Tuning the isotopically pure lattice thermal conductivity at 300 K of AlCuO2 (R-3m) by biaxial strain in the (0001) plane

The biaxial strain in the (0001) plane at which the isotopically pure lattice thermal conductivity at 300 K of AlCuO2 (R-3m) equals 57.52 W/(m K) within 0.70 W/(m K) is sought. Calculations are carried out with PBEsol in Quantum ESPRESSO 7.5. No setting other than -0.5, 0, +0.5 and +1 % can be used in a run.

A first calculation at 0 % yields 62.01 W/(m K). With the value too high and the direction unknown, the next run is placed at −0.5 %, where 66.65 W/(m K) is found. A straight line through the last two runs reaches the target at about +0.48 %. The nearest available setting, +0.5 %, is used next and gives 57.66 W/(m K). With this result inside the tolerance, the search is complete after three runs.